### Finding the shear strain between [001] and [110] that gives MgO (rock salt) a target band gap

At which shear strain between [001] and [110] does the band gap of MgO (rock salt) reach 4.50 eV, within 0.01 eV? Calculations with PBEsol in the unnamed code answer this. Calculations can be run at 0, +1.5, +3 and +4.5 % and at no other settings.

The first run, at 0 %, gives 4.62 eV. The first run was made at an end of the range, and its value exceeds the target. This leaves settings on one side only, and +1.5 %, run next, gives 4.56 eV. The last two runs give a linear estimate of about +3.0 %, so the next run is at +3 %, the nearest available setting. It gives 4.50 eV. The tolerance is met, which completes the search after three runs.